The question here is which strain along [110] under uniaxial stress brings the maximum zone-centre phonon frequency without LO shift of ScInN2 (P4/mmm) to 509.0 cm⁻¹, within 0.7 cm⁻¹. We answer it with PBE calculations in GPAW. Results can be obtained for 0, +1.2, +2.4 and +3.6 % and nothing in between.

The search opens at +1.2 %, with a result of 500.9 cm⁻¹.

The value is below the target, and it is not yet clear which way the setting should change. At +2.4 % the result is 504.9 cm⁻¹.

The last two runs, joined by a straight line, reach the target at roughly +3.6 %. So the next run is at +3.6 %, the nearest setting available, giving 509.1 cm⁻¹.

That is within the tolerance, so the search ends here after three runs.